Candidates from a set of 10 crystals of space group Imm2 that contain sulfur are calculated one at a time with r2SCAN in the unnamed plane-wave code, until one shows a minimum optical phonon frequency of 23.1 cm⁻¹ within 1.0 cm⁻¹.

Each candidate's mean atomic mass, known in advance, appears in the table below.

```
candidate  mean atomic mass (u)
BeHg2S3                      84
Zn3TeSeS                     72
MgHg2S3                      87
MgCdHg3S5                    90
In2Se2S                      84
Cd2HgS3                      87
Ga2Se2S                      66
Cd2HgSeS2                    95
CdHg2S3                     102
Cd3TeSeS                     96
```

Among crystals of space group Imm2 that contain sulfur, a higher mean atomic mass mostly goes with a lower minimum optical phonon frequency in earlier results. We use this trend to choose the next candidate. Starting with MgHg2S3, we find a minimum optical phonon frequency of 25.4 cm⁻¹. Being above the target, this points to a crystal with a higher mean atomic mass, and Cd2HgSeS2, at 95 u, yields 28.1 cm⁻¹. The calculation for Cd2HgSeS2 runs against the rule of thumb and moves away from the target, so factors besides mean atomic mass play a role. We continue. Being above the target, this points to a crystal with a higher mean atomic mass, and Cd3TeSeS, at 96 u, yields 35.5 cm⁻¹. Here Cd3TeSeS breaks the expected trend, ending further from the target, and mean atomic mass therefore cannot decide alone. The search continues. To bring the value down, we select CdHg2S3, whose mean atomic mass of 102 u is higher, and obtain 23.0 cm⁻¹. This crystal meets the requirement, and no further candidates need checking.